The question considered here is which biaxial strain in the (0001) plane brings the density of TaW2MoS8 (P-6m2) to 7.216 g/cm³, to within 0.010 g/cm³. It is answered by calculations in tblite 0.8.0 with GFN1-xTB. Runs were possible at -1, -0.5, 0, +0.5 and +1 % only, and the discussion below is confined to these settings.

At 0 %, the initial calculation yields a value of 7.276 g/cm³. At +1 %, the calculation gives 7.156 g/cm³. This setting was selected because the preceding value was too high and because stretching a crystal usually lowers its density.

Linear estimation from the two latest runs suggests a setting of about +0.50 %. The nearest available choice, +0.5 %, is calculated next and yields 7.216 g/cm³. As this value is within the tolerance of the target, the search is concluded, having required three runs in total.